## A target Young's modulus among crystals that contain sulfur

Among 12 crystals that contain sulfur, I look for one with a Young's modulus of 40.26 GPa, allowing 2.00 GPa either way. Each candidate is calculated separately with PBE+D3(BJ) in the unnamed plane-wave code. The following table lists the volume per atom for every candidate, as known from earlier calculations.

| candidate | structure | volume per atom (Å³) |
|---|---|---|
| ZrPtS4 | P2/c | 20.070 |
| HfSeS | P3m1 | 22.970 |
| ZrSn3S8 | P-3m1 | 22.490 |
| InBi2SbTe4S2 | Pm | 29.431 |
| Mo2Se3S | P-3m1 | 19.098 |
| In2SeS | P3m1 | 27.926 |
| BiSbS3 | R3m | 24.570 |
| Ga4Te2SeS | P3m1 | 26.445 |
| ReWSeS3 | P3m1 | 17.984 |
| ZrHf2Se5S | Cm | 23.917 |
| ZrPtSe2S2 | P-3m1 | 20.988 |
| Mo3Se2S4 | Cm | 18.009 |

I choose the next candidate using a trend from earlier results: in crystals that contain sulfur, a larger volume per atom mostly comes with a lower Young's modulus. The first candidate is ReWSeS3. Its Young's modulus comes out as 76.32 GPa. The result lies above the target. Next I take BiSbS3, with a larger volume per atom of 24.570 Å³, and obtain 60.55 GPa. Too high, so the next candidate should have a larger volume per atom. I pick In2SeS, with 27.926 Å³, which gives 39.60 GPa. So this is the crystal the search was after, and I stop here.